The pressure is sought at which NaSn2As2 (R-3m) has a volume per atom of 24.305 Å³ (tolerance 0.080 Å³). Runs are done with PBEsol in VASP 6.6.1. The available settings are limited to 0, 1, 2 and 3 GPa, and no runs are possible in between.

At 0 GPa, the first calculation yields 25.465 Å³. Status: the value is too high. It is known that pressure lowers the volume per atom. Setting 2 GPa lies on the side this indicates, and its result is 24.266 Å³. The search ends here, since the result is close enough to the target. Total: two runs. Interpolation gives approximately 1.93 GPa for an exact value of 24.305 Å³.